The goal is a band gap of 1.70 eV for Al2Ga4AsP5 (Pmm2), give or take 0.01 eV. The question is what strain along [010] under uniaxial stress gets there. We use r2SCAN calculations in the unnamed code to find out. Before these calculations, the structures had been relaxed with PBEsol. Runs were possible at a fixed set of settings only. These were -1.5, -1, -0.5 and 0 %.

The search begins at 0 %, with a result of 1.75 eV.

With -1 %, the value is 1.65 eV. This setting comes next because the first run, at one end of the range, gave a value that was too high. Only one side was left to try.

A linear estimate from the last two results points to about -0.50 %. We run the closest setting, -0.5 %, and get 1.70 eV.

That meets the target of 1.70 eV, so the search is over.

All of these runs are collected in the table below. They appear in the order they were made.

\begin{tabular}{lr}
\hline
strain (\%) & band gap (eV) \\
\hline
0 & 1.75 \\
-1 & 1.65 \\
-0.5 & 1.70 \\
\hline
\end{tabular}